We look for a crystal among 11 crystals of space group R3 whose transverse speed of sound is 2.641 km/s, to within 0.050 km/s. Candidates are calculated one by one with CHGNet 0.3.0 in the chgnet package. The mean atomic mass of each candidate is already known and is listed below.

```
candidate,mean atomic mass (u)
Fe2RuBiO6,52
InNi2AsO6,40
Ti2FeRuO6,35
ScFe3O6,31
Ti2CoNiO6,31
ZrTiCoNiO6,35
AlFe2BiO6,44
InFe2BiO6,53
ScMn2BiO6,46
CrFe3O6,32
BaZrFe2O6,44
```

For crystals of space group R3, earlier results suggest that a higher mean atomic mass usually comes with a lower transverse speed of sound, and the search follows this.

Starting with CrFe3O6, we obtain 3.309 km/s. The value is too high, which points to a higher mean atomic mass. The next choice, AlFe2BiO6 at 44 u, yields 2.612 km/s. This crystal meets the target of 2.641 km/s, and the search stops after two runs.